Using rSCAN in GPAW, the formation energy is calculated for one candidate after another, in order to find which of 12 crystals that contain nitrogen reaches -0.97 eV/atom within 0.06 eV/atom. The candidates are listed below together with their known mean atomic mass.

| candidate | mean atomic mass (u) |
|---|---|
| InN (zinc blende) | 64.4 |
| ScAlN2 (P4/mmm) | 25.0 |
| Hf2SiN4 (spinel) | 63.0 |
| InBPN (P3m1) | 42.7 |
| ScAl2GaN4 (P3m1) | 28.1 |
| AgNO3 (R3m) | 34.0 |
| WN (rock salt) | 98.9 |
| AlBPN (P3m1) | 20.7 |
| WN (zinc blende) | 98.9 |
| Ta2VN3 (P-6m2) | 75.8 |
| AlN (rock salt) | 20.5 |
| VW2N3 (P-6m2) | 76.8 |

Since earlier results for crystals that contain nitrogen show that a higher mean atomic mass mostly accompanies a higher formation energy, this relation serves as a guide in choosing among the candidates. Starting with InN, the calculated formation energy is -0.08 eV/atom. The result lies above the target. The next choice is therefore ScAlN2, whose mean atomic mass of 25.0 u is lower. Its result is -1.63 eV/atom. A straight line through the last two results puts the target at a mean atomic mass of about 41.8 u. Of the crystals left, InBPN comes nearest, with 42.7 u. It gives -0.24 eV/atom. The last two results, joined by a straight line, point to a mean atomic mass of about 33.4 u. The nearest candidate left is AgNO3 (34.0 u), which gives -0.28 eV/atom. The value is too high. Taking ScAl2GaN4 next, whose mean atomic mass is 28.1 u and thus lower, gives -1.38 eV/atom. The search therefore ends without a match. On the evidence of the results so far and the rule that guided the search, the wanted crystal should have a mean atomic mass between 28.1 u and 34.0 u, yet none of the untried candidates falls within that interval. The closest value obtained was that of ScAl2GaN4, at -1.38 eV/atom.